### Screening crystals that contain germanium for a prescribed maximum zone-centre phonon frequency without LO shift

A crystal with a maximum zone-centre phonon frequency without LO shift of 237.8 cm⁻¹, within 30.0 cm⁻¹, is sought among 14 crystals that contain germanium. One candidate at a time is calculated with PET-MAD-S 1.6 in UPET 0.3.1.

The table below gives the bulk modulus of each candidate. All values come from earlier calculations.

```
candidate	bulk modulus (GPa)
Si7Ge3C4 (R3m)	124.9
CdGeCS (Pmm2)	92.1
GeSnPb4 (P3m1)	37.6
Al5GeSn2 (P3m1)	55.7
HfSi3Ge2C2 (Cm)	124.7
Ge3Sn3N8 (R3)	149.8
HfTiGe2 (Pmma)	114.3
Si2GeSnC2 (P3m1)	124.1
Ge3Pb (P6_3mc)	51.8
W4Si5Ge3 (Cm)	191.6
WGe2SnO8 (Cmm2)	195.7
ZrSi3Ge2C2 (P3m1)	126.1
GeSn2Pb (R3m)	42.0
Pt2SiGe (Pmma)	154.8
```

Earlier results for crystals that contain germanium show that those with a higher bulk modulus mostly have a higher maximum zone-centre phonon frequency without LO shift. This guides the choice among the candidates.

1. Starting with Al5GeSn2, the result is 347.8 cm⁻¹.
2. The value lies above the target. The next choice is GeSnPb4, with a lower bulk modulus of 37.6 GPa. It gives 180.1 cm⁻¹.
3. From a straight line through the last two results, the target lies at a bulk modulus of about 43.8 GPa. The next candidate is GeSn2Pb, with 42.0 GPa. Its result is 202.8 cm⁻¹.
4. Since the value is too low, Ge3Pb is taken next for its higher bulk modulus of 51.8 GPa. The result is 254.4 cm⁻¹.

This crystal is the one that was sought. Its value matches the target of 237.8 cm⁻¹ within the tolerance.